This section describes how I searched for the strain along [001] under uniaxial stress at which the volume per atom of LaAlO3 (I4/mcm) equals 10.79 Å³ within 0.01 Å³, with calculations at the PET-MAD-S 1.6 level in UPET 0.3.1. Only 0, +1, +2 and +3 % can be used as settings.

At +1 %, the first calculation yields 10.85 Å³. The value so far is too high. Since stretching a crystal usually gives it more volume, I moved to 0 %, which gave 10.79 Å³. This is within the tolerance of the target, so I stopped the search here.